For HfSnSe4 (single layer), we searched for the share of Hf replaced by Zr that brings the lattice parameter a to 3.8437 Å, allowing a deviation of 0.0010 Å, using SevenNet-0 as implemented in SevenNet 0.13.0. Runs are available at 0, 33.3, 66.7 and 100 % and at no other settings.

The first run, at 0 %, gives 3.8215 Å. Because the first run was already at a limit of the range and came out too low, the remaining choices all fall on one side. 33.3 % was next in line and produced 3.8296 Å. The linear estimate based on the last two runs is about 91 %. Running at 100 %, the nearest setting on offer, gives 3.8441 Å. With 3.8441 Å at 100 %, the target of 3.8437 Å is met. The search took three runs.

The runs are gathered below, in the same order in which they were performed.

```
share replaced (%)	a (Å)
0	3.8215
33.3	3.8296
100	3.8441
```